### Finding the share of Al replaced by Ga at which AlAs (zinc blende) attains a chosen lattice parameter a

At what share of Al replaced by Ga does AlAs (zinc blende) reach a lattice parameter a of 5.7564 Å, within 0.0020 Å? I addressed this with a series of PBE calculations in GPAW. Calculations can be carried out only at the following settings: 0, 25, 50 and 75 %.

The first run, at 50 %, gave 5.7517 Å. With the result below the target and no direction yet known, I tried 0 % next, which gave 5.7359 Å. The last two runs, joined by a straight line, point to about 65 %. At 75 %, the closest available setting, I obtained 5.7596 Å. Neither 50 % nor 75 % brought the result within the tolerance, although these adjacent settings bracket the target of 5.7564 Å. The best of the two is 75 %, at 5.7596 Å. By linear interpolation, the target would be met at approximately 65 %.